A crystal with a chosen formation energy from among crystals that contain cobalt

Using the unnamed code with PBE, we calculate the formation energy of 8 crystals that contain cobalt, one at a time, until one reaches -0.107 eV/atom within 0.020 eV/atom.

The table below gives the known mean atomic mass of every candidate.

```
candidate,structure,mean atomic mass (u)
Al2CoRu,P4/mmm,53.49
Nb3Co2NiSi3,P3m1,59.95
MnCoNiPt,P4/mmm,91.91
TiCo6Si3Ge3,P3m1,54.12
Co3Ni2Pt3,R3m,109.93
Co4GeSn,P-6m2,71.18
TiCoPt3Si10,R3m,64.86
ZnFe2Co,P4/mmm,59.00
```

We are guided by a trend from earlier results for crystals that contain cobalt: a higher mean atomic mass mostly comes with a higher formation energy. We start with Al2CoRu, which gives -0.612 eV/atom. The result is below the target. Next is MnCoNiPt, with a higher mean atomic mass of 91.91 u, giving -0.114 eV/atom. This is the crystal we were after, which completes the search.